Searching among crystals of four elements for a given effective hole mass

We look among 12 crystals of four elements for one with an effective hole mass of 1.68 mₑ, within 0.08 mₑ. The candidates are calculated one after the other with PBE, using VASP 6.6.1.

The following table shows the band gap of the candidates, as found in earlier calculations.

```
candidate    structure  band gap (eV)
Au2SbAsO8           C2           1.79
Mg2ZnGeO4         Amm2           1.33
LiHf2BiO6         C2/m           3.25
Y2AlGaO6           R-3           4.70
ZnCdSeS             Pm           0.83
ZnHgC2O6           R-3           1.67
ZnCd3Te2Se2         Cm           0.40
MgTi2CdO6           R3           3.14
Al3In3As5P        P3m1           0.49
Al3In2B3N8          Pm           0.84
YScAl2O6          P3m1           2.98
AlIn3As2P2        Pmm2           0.37
```

Within crystals of four elements, earlier calculations suggest that a larger band gap usually comes with a larger effective hole mass. That tendency guides which candidate is tried next.

For the first candidate, YScAl2O6, the effective hole mass comes out at 1.29 mₑ. That is too low, so the next candidate is a crystal with a larger band gap: LiHf2BiO6, whose band gap is 3.25 eV. It gives 2.13 mₑ. From the last two results, a straight line suggests a band gap of about 3.11 eV. The remaining candidate closest to this is MgTi2CdO6 (3.14 eV), giving 1.52 mₑ. This brings the search to a close after three runs. The target was 1.68 mₑ, and the results indicate that the wanted crystal should have a band gap between 3.14 eV and 3.25 eV. Since no untried candidate lies between these values, nothing further is computed. The best approach came from MgTi2CdO6, at 1.52 mₑ.